The question is which of 14 crystals that contain gallium has a mean nearest-neighbour distance of 2.4265 Å, within 0.0200 Å. I calculated the mean nearest-neighbour distance with r2SCAN in the unnamed code, one candidate at a time.

For each candidate, the mean atomic mass is already available:

| candidate | structure | mean atomic mass (u) |
|---|---|---|
| ScGa2InO6 | P-3m1 | 40 |
| Ga2In2As3P | R3m | 78 |
| AlGa3In2P6 | Cm | 54 |
| AlGa2PN2 | P3m1 | 38 |
| YScGa6N8 | C2/m | 42 |
| GaAg2BSe2S2 | C2 | 65 |
| Ga3CuAs2Se2 | P-4m2 | 73 |
| Sc2AlGa | P4/mmm | 47 |
| Ga2Ru | Fddd | 80 |
| AlGaNi2 | P4/mmm | 54 |
| AlGaAsP | Cm | 51 |
| AlGaIn2P4 | P3m1 | 56 |
| Al2Ga3Sb4As | Imm2 | 83 |
| Al5GaAs6 | P31m | 55 |

For crystals that contain gallium, earlier results suggest that those with a higher mean atomic mass mostly have a larger mean nearest-neighbour distance too. That helps narrow down which candidate to try.

I started with Al2Ga3Sb4As, which gives 2.6087 Å. That's too high, so next is a crystal with a lower mean atomic mass: Ga3CuAs2Se2, at 73 u. It gives 2.4270 Å. This crystal fits 2.4265 Å, which means the search is over after two runs.